## Finding a target mean nearest-neighbour distance among crystals of space group R-3m that contain phosphorus

Which of 13 crystals of space group R-3m that contain phosphorus has a mean nearest-neighbour distance of 2.59 Å, within 0.05 Å? I calculated the mean nearest-neighbour distance with PBEsol in VASP 6.6.1, one candidate at a time. I already had the mean atomic mass for each candidate, as given below.

```json
[
  {"candidate": "Ba3P2O8", "mean atomic mass (u)": 46.3},
  {"candidate": "ScGaP2", "mean atomic mass (u)": 44.2},
  {"candidate": "Sc2BiP", "mean atomic mass (u)": 82.5},
  {"candidate": "In2PN", "mean atomic mass (u)": 68.7},
  {"candidate": "Ga2PN", "mean atomic mass (u)": 46.1},
  {"candidate": "CaLaPO", "mean atomic mass (u)": 56.5},
  {"candidate": "Sr2PBr", "mean atomic mass (u)": 71.5},
  {"candidate": "Ni2PF", "mean atomic mass (u)": 41.8},
  {"candidate": "B6P", "mean atomic mass (u)": 13.7},
  {"candidate": "YScAl2P4", "mean atomic mass (u)": 39.0},
  {"candidate": "Na6BiP", "mean atomic mass (u)": 47.2},
  {"candidate": "Al2PN", "mean atomic mass (u)": 24.7},
  {"candidate": "Cu2PSe", "mean atomic mass (u)": 59.3}
]
```

For crystals of space group R-3m that contain phosphorus, earlier results indicate that a higher mean atomic mass mostly goes with a larger mean nearest-neighbour distance, and I chose the candidates with this in mind.

I started with Sc2BiP, which gives 2.71 Å.

Too high, so I looked for a lower mean atomic mass and took Sr2PBr (71.5 u). The result is 3.06 Å.

Against the rule of thumb, Sr2PBr took the result further from the target. The mean atomic mass alone does not decide the outcome, and the search goes on. Since the result is too high, the next candidate has a lower mean atomic mass. I chose Na6BiP (47.2 u), which gives 3.02 Å.

The result lies above the target, so the next candidate was Al2PN, with a lower mean atomic mass of 24.7 u. Its result is 2.22 Å.

The linear estimate from the last two results is a mean atomic mass of about 35.1 u. Among the remaining crystals, YScAl2P4 with 39.0 u is nearest, and its result is 2.57 Å.

I therefore take this crystal as the answer to the search, after five runs in total.